At which biaxial strain in its plane does the mean nearest-neighbour distance of LaCeTe6 (single layer) reach 3.130 Å, within 0.002 Å? PBEsol calculations in GPAW are used to find out. The accessible settings are limited to -1, -0.5, 0, +0.5 and +1 %.

The search begins at -1 %, with a result of 3.118 Å. Because stretching a crystal usually moves its atoms apart, a value that is too low points to 0 % as the next setting. That run gives 3.145 Å. The last two runs, joined by a straight line, point to about -0.56 %. At -0.5 %, the nearest setting available, the result is 3.131 Å. That matches the target of 3.130 Å within the tolerance, and the search stops here.

Table of all runs in chronological order:

| strain (%) | mean nearest-neighbour distance (Å) |
|---|---|
| -1 | 3.118 |
| 0 | 3.145 |
| -0.5 | 3.131 |